Among 15 point defects in crystals that contain selenium, I searched for one with a change in volume per atom of -4.0 %, within 0.1 %. The calculations used PBE+D3(BJ) in VASP, one candidate per run.

From earlier calculations we have the distance to the site's neighbours for each candidate:

```
candidate    crystal structure                                                                defect  mean distance to neighbours (Å)
SiSeS                     P3m1                                            Ga-doped, cell of 27 atoms                            2.494
Nb2SeS3                   P3m1                                            Ta-doped, cell of 24 atoms                            2.468
Ga4Te3Se                  P3m1                                            Sb-doped, cell of 32 atoms                            2.598
PtSeS                   P2_1/m                                                                 25% P                            2.402
ZrSn2Se2S4                P3m1                                            Nb-doped, cell of 36 atoms                            2.563
Ga3InSe4                  P3m1                      6.25% Sb, −1% biaxial strain in the (0001) plane                            2.838
Ga4SeS3                   P3m1  Br-doped, −2.4% biaxial strain in the (0001) plane, cell of 32 atoms                            2.657
GaIn3Se3S                 P3m1    Pb-doped, +3% biaxial strain in the (0001) plane, cell of 32 atoms                            2.859
HfPtTeSe3                 P3m1                                            Ti-doped, cell of 24 atoms                            2.619
GaIn3Se4                  P3m1                                                              8.33% Pb                            2.851
ScNbSe2S2                 P3m1                                            As-doped, cell of 24 atoms                            2.619
NbSe2                CdI2 type                                                              11.1% Bi                            2.785
W4TeSe7                   P3m1                                            Sb-doped, cell of 36 atoms                            2.756
Ga2Hg2TeSe3               P3m1                                                                25% Cd                            2.563
BiSbTe2Se                  R3m                     7.14% I, +1.5% biaxial strain in the (0001) plane                            3.220
```

Among point defects in crystals that contain selenium, a larger distance to the site's neighbours mostly goes with a larger change in volume per atom. That is what earlier results show. It guided my choice here.

The first candidate is Ti-doped HfPtTeSe3. Its change in volume per atom comes out as -2.1 %.

The value is too high. Next came PtSeS with 25% P, with a smaller distance to the site's neighbours of 2.402 Å. That gives -4.0 %.

That matches the target of -4.0 %. The search ends with this crystal, after two runs.